The search covers 8 point defects in crystals that contain selenium and stops at one whose change in volume per atom is -0.379 %, within 0.060 %. Calculations use rev-vdW-DF2 in VASP 6.6.1, one candidate per run.

Earlier calculations give the distance to the site's neighbours of each candidate, listed below.

| candidate | crystal structure | defect | mean distance to neighbours (Å) |
|---|---|---|---|
| HfPtTeSe3 | Pm | 16.7% I | 2.85 |
| W2Se3S | P3m1 | I-doped, cell of 24 atoms | 2.78 |
| Al2TeSe | P3m1 | Cd-doped, cell of 32 atoms | 2.67 |
| Ga3InSe4 | P3m1 | Bi-doped, cell of 32 atoms | 2.72 |
| Mo4Te5Se3 | Pm | Bi-doped, cell of 24 atoms | 2.88 |
| WSeS | P-6m2 | P-doped, cell of 24 atoms | 2.44 |
| NbSe2 | P-6m2 | Br-doped, cell of 36 atoms | 2.68 |
| ZrWTeSe3 | P-3m1 | 25% In | 2.75 |

Earlier results for point defects in crystals that contain selenium show that those with a larger distance to the site's neighbours mostly have a larger change in volume per atom. The search uses this to choose the next candidate.

For Br-doped NbSe2, the first candidate, the result is 0.449 %. Too high. The next candidate, Cd-doped Al2TeSe, has a smaller distance to the site's neighbours of 2.67 Å and gives -0.405 %. The result is close enough to the target, and the search stops at this crystal.